# Tuning the lattice parameter c of Cd5HgS6 (Pm) by share of Cd replaced by Zn

The aim is to find the share of Cd replaced by Zn at which the lattice parameter c of Cd5HgS6 (Pm) reaches 9.97 Å, within 0.03 Å. This is determined by a series of PBEsol calculations in VASP. Within this study, a crystal can be evaluated at 0, 20, 60, 80 and 100 % only.

The initial setting is 80 %. This gives 9.58 Å. As the result falls short of the target and its dependence on the setting is not yet known, a second point is taken at 20 %, which gives 9.99 Å. With this result inside the tolerance, the search is complete after two runs. Interpolating between the calculated points, the setting for exactly 9.97 Å is estimated at about 22.9 %.